The question for this entry: which of 16 crystals of three elements has a mean nearest-neighbour distance of 2.34 Å, within 0.03 Å? We calculate the mean nearest-neighbour distance with SevenNet-l3i5+D3(BJ) in SevenNet 0.13.0, one candidate at a time.

Below is the mean atomic mass of each candidate, known before the search starts.

```
candidate,structure,mean atomic mass (u)
WMoSe4,Cc,99
BaZrO3,I4/mcm,55
SiGeO4,P-6m2,27
GaTeCl,Pnnm,78
AlInO3,C2/m,38
CdHgS2,P6_3mc,94
Y3AlO6,R3,39
ZrSi3O8,Cmmm,25
ZnSn5O6,Pm,63
ZrNCl,R-3m,47
Hf3TiS8,P2/m,70
ZrTiO4,Cmmm,34
KNbSe3,R3m,74
In2Si2O7,C2/m,36
MoSeS,Cm,69
PbTiO3,Amm2,61
```

A useful guide for crystals of three elements: in earlier results, a higher mean atomic mass mostly came with a larger mean nearest-neighbour distance. We choose candidates with this in mind.

The first candidate is ZrTiO4. Its mean nearest-neighbour distance comes out as 2.00 Å.

Below target, so we go to PbTiO3, whose mean atomic mass is higher at 61 u. Result: 2.00 Å.

The result is below the target. We move to a higher mean atomic mass and pick GaTeCl (78 u), which gives 2.36 Å.

With 2.36 Å, GaTeCl meets the target of 2.34 Å, so we stop here after three runs.